### Searching crystals that contain gold for a given maximum atomic spin moment

Problem: find a crystal among 11 crystals that contain gold with a maximum atomic spin moment of 0.473 μB, within 0.100 μB. Method: calculate the maximum atomic spin moment with PBE in the unnamed code, candidate by candidate.

We begin from earlier calculations, which give the following density of states near the Fermi level for the candidates.

<table>
<tr><th>candidate</th><th>structure</th><th>DOS within 0.2 eV of the Fermi level (states/eV per atom)</th></tr>
<tr><td>NiCuAuPt</td><td>Pmm2</td><td>1.025</td></tr>
<tr><td>Au4Ru</td><td>R-3m</td><td>0.677</td></tr>
<tr><td>Fe3CoAuPd</td><td>Amm2</td><td>0.726</td></tr>
<tr><td>MnCuAuPt</td><td>Pmm2</td><td>0.271</td></tr>
<tr><td>MnAu2</td><td>I4/mmm</td><td>0.332</td></tr>
<tr><td>FeAu4</td><td>R-3m</td><td>0.599</td></tr>
<tr><td>NiAu</td><td>R-3m</td><td>1.272</td></tr>
<tr><td>Cr2GaAuO4</td><td>C2/m</td><td>0.185</td></tr>
<tr><td>FeAu7</td><td>Im-3m</td><td>0.798</td></tr>
<tr><td>Au7Mo</td><td>Im-3m</td><td>0.443</td></tr>
<tr><td>Ni2AgAu</td><td>C2/m</td><td>1.173</td></tr>
</table>

The choice is guided by earlier results for crystals that contain gold, in which a higher density of states near the Fermi level mostly comes with a smaller maximum atomic spin moment.

1. The first candidate is Au4Ru, with a maximum atomic spin moment of 0.903 μB.
2. This is too high, so the next candidate should have a higher density of states near the Fermi level: FeAu7, with 0.798 states/eV per atom. It gives 3.030 μB.
3. The result for FeAu7 moved away from the target, against the rule of thumb, so the density of states near the Fermi level is not all that counts. The search continues. To bring the value down, we pick a crystal whose density of states near the Fermi level is higher: NiAu, at 1.272 states/eV per atom. The result is 0.468 μB.

This is the crystal we were looking for, so the search ends here.